### Crystals that contain selenium screened for a given mean nearest-neighbour distance

The question was which of 10 crystals that contain selenium would give a mean nearest-neighbour distance of 2.97 Å, with a tolerance of 0.03 Å. Candidates were calculated one after the other with PBEsol in VASP.

The table below gives the mean atomic mass of every candidate, which was known beforehand.

\begin{tabular}{lrr}
\hline
candidate & structure & mean atomic mass (u) \\
\hline
ScAgSe2 & P-3m1 & 77.7 \\
Ba2SrSeO6 & R-3 & 53.7 \\
Ag2H2SeO & Pm & 52.1 \\
NbAg3Se4 & Imm2 & 91.6 \\
Mg2ZnCd3Se2S4 & P3m1 & 61.5 \\
TlMo3Se3 & P6\_3/m & 104.2 \\
K3NaTeSeO6 & P3 & 36.9 \\
Pb5Se3S2 & C2/m & 133.7 \\
Ga2Se3 & P6\_122 & 75.3 \\
MgSnSe2 & R-3m & 75.2 \\
\hline
\end{tabular}

We used a trend seen in earlier results for crystals that contain selenium: a higher mean atomic mass mostly went with a larger mean nearest-neighbour distance.

The first candidate was Ag2H2SeO, whose mean nearest-neighbour distance came out at 1.57 Å. Because the last result was too low, Pb5Se3S2, with a higher mean atomic mass of 133.7 u, was calculated next and gave 2.98 Å. This was the crystal we had been looking for, and the search ended there.